**Searching crystals of space group Pm-3m for a given longitudinal speed of sound**

Let's find a crystal among 16 crystals of space group Pm-3m whose longitudinal speed of sound is 5.8 km/s, within 0.2 km/s. We run VASP with PBEsol on one candidate at a time. The table below lists the mean nearest-neighbour distance for each candidate, taken from earlier calculations.

```
candidate  mean nearest-neighbour distance (Å)
Zr4CN3                                   2.292
K3AuO                                    2.818
Fe4N                                     2.003
Rb3KH4                                   2.928
NaAg3Cl4                                 2.734
Li8SeO3                                  2.127
Na8Se3S                                  2.869
Zr4PN3                                   2.378
Sc3ZrN4                                  2.245
K3SF                                     2.706
Li8TeS3                                  2.515
Y3InO                                    2.555
K3BrO                                    2.802
Ca4SeS3                                  2.851
Sr3CaSe4                                 3.066
SrCa3Se4                                 2.984
```

Earlier results give a useful rule for crystals of space group Pm-3m: where the mean nearest-neighbour distance is larger, the longitudinal speed of sound is mostly lower. We let this guide the choice.

The first candidate is NaAg3Cl4, which gives 3.6 km/s. As the result falls short of the target, Zr4PN3, with a smaller mean nearest-neighbour distance of 2.378 Å, is calculated next and gives 7.6 km/s. From the last two results, a straight line says we need a mean nearest-neighbour distance of roughly 2.538 Å. Among the remaining crystals, Y3InO is nearest with 2.555 Å. Its result is 5.1 km/s. The linear estimate from the last two results is a mean nearest-neighbour distance of about 2.505 Å. We take Li8TeS3 (2.515 Å), the closest one left, and get 5.7 km/s. This result is close enough to 5.8 km/s, which makes it the crystal we were after.